Calculations with r2SCAN in the unnamed code are made, one candidate after another, to find which of 8 crystals of space group P2_1/c reaches a Young's modulus of 95 GPa within 7 GPa.

For each of the candidates, the formation energy is already known from previous calculations and is shown below.

```json
[
  {"candidate": "HfSe2", "formation energy (eV/atom)": -1.39},
  {"candidate": "ZnP4", "formation energy (eV/atom)": -0.15},
  {"candidate": "CdP4", "formation energy (eV/atom)": -0.14},
  {"candidate": "HfO2", "formation energy (eV/atom)": -3.80},
  {"candidate": "HgP4", "formation energy (eV/atom)": 0.01},
  {"candidate": "ZrO2", "formation energy (eV/atom)": -3.75},
  {"candidate": "La2YScO6", "formation energy (eV/atom)": -3.79},
  {"candidate": "HfGeO4", "formation energy (eV/atom)": -2.71}
]
```

Among crystals of space group P2_1/c, a higher formation energy has generally gone together with a lower Young's modulus in earlier results, and the search makes use of this. The first candidate is ZrO2, for which the Young's modulus comes out as 237 GPa. Since the value is too high, HfSe2 is calculated next, its formation energy (−1.39 eV/atom) being higher. The result is 96 GPa. This value agrees with the target of 95 GPa within the tolerance, so this crystal is the one sought.